Finding the strain along [001] under uniaxial stress that gives W2Mo5 (C2/m) a target mean nearest-neighbour distance

Runs with SevenNet-l3i5 in SevenNet are to find the strain along [001] under uniaxial stress at which the mean nearest-neighbour distance of W2Mo5 (C2/m) is 2.7216 Å, within 0.0010 Å. Runs are possible only at -1.5, -1, -0.5 and 0 %.

The first setting, 0 %, gives 2.7273 Å. Because stretching a crystal usually moves its atoms apart and the current value is too high, −1 % is tried next. It gives 2.7145 Å.

The last two points, joined by a straight line, give about −0.45 %. Closest available is −0.5 %, giving 2.7209 Å. −0.5 % meets the target: 2.7209 Å, against 2.7216 Å, after three runs.

Below is every run from this text, in run order.

| strain (%) | mean nearest-neighbour distance (Å) |
|---|---|
| 0 | 2.7273 |
| −1 | 2.7145 |
| −0.5 | 2.7209 |